There are 9 candidates, all of them sheets that contain nickel. We want one with an electron affinity of 5.77 eV, accurate to 0.05 eV. The calculations use rev-vdW-DF2, run in VASP 6.6.1.

Earlier calculations give the mean nearest-neighbour distance of each candidate. The table below lists these values.

| candidate | form | mean nearest-neighbour distance (Å) |
|---|---|---|
| MnNi2Cl6 | 2 layers | 2.40 |
| V2NiO6 | single layer | 1.73 |
| NiSnBr6 | 2 layers | 2.55 |
| NiI2 | single layer | 2.72 |
| CoNiBr4 | single layer | 2.54 |
| NiPO3 | 2 layers | 1.67 |
| CdNi2Br6 | 2 layers | 2.57 |
| MnNiP2S6 | single layer | 2.14 |
| NiO2 | 3 layers | 1.88 |

For sheets that contain nickel, earlier results link the mean nearest-neighbour distance to the electron affinity. A larger mean nearest-neighbour distance mostly comes with a smaller electron affinity. The search follows this trend. A first calculation for NiSnBr6 yields an electron affinity of 5.47 eV. That value is too low. A smaller mean nearest-neighbour distance should help, so we try MnNi2Cl6 (2.40 Å). The result is 5.80 eV. The result agrees with the target 5.77 eV within the tolerance. The search ends with this crystal after two runs.